Task: find the biaxial strain in the (001) plane at which the volume per atom of SrCaTi2O6 (Cmcm) reaches 11.7 Å³, within 0.1 Å³. Each trial is a PBE calculation in VASP. You may choose from -1, 0, +1 and +2 %, and no other settings are possible.

The first run, at 0 %, gives 11.9 Å³. So far the result is too high, and it is known that stretching a crystal usually gives it more volume. The search therefore continues with -1 % and obtains 11.7 Å³. This result lies within the tolerance, and the search ends here.